Calculations with HSEsol in the unnamed code were used to find at which strain along [11-20] under uniaxial stress the band gap of ScAl2In3N6 (P31m) came to 2.202 eV, within 0.005 eV. Structural relaxation had been carried out earlier with a different method, PBE. Calculations could be carried out only at -2.4, -1.6, -0.8 and 0 %.

The first run, at -1.6 %, gave 2.172 eV. The result fell short of the target, but one run alone did not indicate the direction. A second run at 0 % gave 2.236 eV. A straight line through the last two runs reached the target at about -0.85 %. The nearest available setting, -0.8 %, gave 2.204 eV. This met the tolerance, and the search stopped after three runs.